### On the share of O replaced by S required for a given maximum zone-centre vibration frequency of ZnO (zinc blende)

This section seeks the share of O replaced by S that brings the maximum zone-centre vibration frequency of ZnO (zinc blende) to 421.2 cm⁻¹ within 10.0 cm⁻¹, using a series of MACE-MPA-0 calculations in MACE. The set of settings at which calculations were possible is limited to 0, 25, 50, 75 and 100 %.

A first run is made at 50 %, giving 389.0 cm⁻¹. This falls below the target. A second calculation, at 0 %, is needed to determine the direction of change, and it gives 496.2 cm⁻¹. The last two results, joined by a straight line, indicate a setting of about 35 %. The next run uses the closest available value, 25 %, and gives 416.8 cm⁻¹. This lies within the tolerance around the target of 421.2 cm⁻¹, and the search ends after three runs.